At which strain along [1-100] under uniaxial stress does the uniaxial stress of SiO2 (P3_221) come to 1.1 GPa, within 0.2 GPa? This was determined from PBEsol calculations in VASP 6.6.1. Within this study, runs can be made at -3, -1.5, +1.5 and +3 % and at no other setting.

Starting from -1.5 %, we obtain -1.0 GPa. At this stage the result was too low. It is known that more stretching needs more tensile stress, so +3 % was chosen next, giving 1.9 GPa. From a straight line through the two most recent points, the target lies at roughly +1.8 %. At +1.5 %, the closest setting available, we obtain 1.0 GPa. No further settings were tried, as this value falls within the tolerance. The search thus required three runs.

For completeness, the table below gives every run described above in chronological order.

```
strain (%)  uniaxial stress (GPa)
-1.5                         -1.0
3                             1.9
1.5                           1.0
```